Finding the pressure that gives Ni3Pd (Cmmm) a chosen volume per atom

At which pressure does the volume per atom of Ni3Pd (Cmmm) reach 11.744 Å³, within 0.040 Å³? Calculations with PET-OMat-S in UPET answer this. Runs can be made at 0, 4, 8 and 16 GPa only.

At 0 GPa, the first result is 12.207 Å³. The last result was too high. In general, pressure lowers the volume per atom. This led to 8 GPa as the next setting, with a result of 11.731 Å³. This is close enough to the target. The search took two runs in all. Interpolating between the runs, exactly 11.744 Å³ corresponds to about 7.78 GPa.